### Which of the crystals that contain cadmium has the wanted band gap

Using LAK in VASP, candidates from 11 crystals that contain cadmium are calculated one after the other until one has a band gap within 0.090 eV of 2.267 eV. Structures were relaxed beforehand with r2SCAN.

Below, each candidate with its mean atomic mass, which is known beforehand.

```
candidate           mean atomic mass (u)
Zn2CdHg3O6 (P3m1)                   78.4
ZnCd5Se3S3 (P3m1)                   80.0
Cd4CCl4 (I4/mmm)                    67.1
Zn4CdO5 (I-4m2)                     45.4
Cd3Se2S (P3m1)                      87.9
MgCdO2 (R-3m)                       42.2
CdPt3 (Cu3Au type)                 174.4
Cd4PbSe2S3 (I4mm)                   91.1
Cd4Te3Se (P4/mmm)                  113.9
MgCdSe2 (P3m1)                      73.7
Sc3AlCd2O8 (R-3m)                   36.8
```

Within crystals that contain cadmium, earlier results mostly pair a higher mean atomic mass with a smaller band gap. The selection follows this. Starting with Sc3AlCd2O8, the result is 3.235 eV. With the value too high, MgCdSe2 comes next for its higher mean atomic mass of 73.7 u, and it gives 2.144 eV. The linear estimate from the last two results is a mean atomic mass of about 69.5 u. Of the crystals left, Cd4CCl4, at 67.1 u, is nearest, and it gives 1.164 eV. Cd4CCl4 moves the value away from the target, contrary to the rule of thumb. The mean atomic mass alone does not decide the outcome, so the search continues. With the value too low, MgCdO2 comes next for its lower mean atomic mass of 42.2 u, and it gives 2.233 eV. After four runs, MgCdO2 hits the target of 2.267 eV with 2.233 eV.